Among 12 crystals of space group P-3m1, we calculate the volume per atom of one candidate at a time with PBE in Quantum ESPRESSO, looking for one within 0.500 Å³ of 23.930 Å³.

The table below gives the mean atomic mass, which is known for all candidates:

```
candidate    mean atomic mass (u)
La2SeO2                        78
La2YTi3O9                      44
In3Ag2                        112
In2O3                          56
La2YAl3O9                      39
HfVAlC                         67
YScIn2O6                       46
LuYAl2O6                       41
NaAgCl2                        50
Al6Co3AgIr2                    69
AlMo4P2C                       61
Li2HfN2                        44
```

Earlier results for crystals of space group P-3m1 offer a useful guide: those with a higher mean atomic mass mostly have a larger volume per atom as well. YScIn2O6 goes first, and its volume per atom comes out at 13.828 Å³. Since the value falls short, we look for a higher mean atomic mass and choose La2SeO2, with 78 u. Its result is 20.967 Å³. That is too low, so the next pick has a higher mean atomic mass: In3Ag2, at 112 u. It gives 24.016 Å³. In3Ag2 meets the target with 24.016 Å³, after three runs.